Si6Sn5 (C2/c): finding the pressure that gives the wanted volume per atom

The task is to find the pressure that brings the volume per atom of Si6Sn5 (C2/c) to 19.79 Å³, within 0.10 Å³. Calculations with PBEsol in VASP answer it. We restrict the search to 0, 2, 4, 6 and 8 GPa, since the setup allows runs at these settings only.

The first result is 21.35 Å³, at 0 GPa.

The result so far is too high. Since pressure lowers the volume per atom, the search moves to 2 GPa, which gives 20.72 Å³.

Still short of the target, we push further to 4 GPa, which gives 20.20 Å³.

A straight line through the last two runs reaches the target at about 5.6 GPa. The nearest available setting is 6 GPa, and it gives 19.74 Å³.

This is within the tolerance, so the search ends.

All runs so far appear in the following table in the order in which they were made.

<table>
<tr><th>pressure (GPa)</th><th>volume per atom (Å³)</th></tr>
<tr><td>0</td><td>21.35</td></tr>
<tr><td>2</td><td>20.72</td></tr>
<tr><td>4</td><td>20.20</td></tr>
<tr><td>6</td><td>19.74</td></tr>
</table>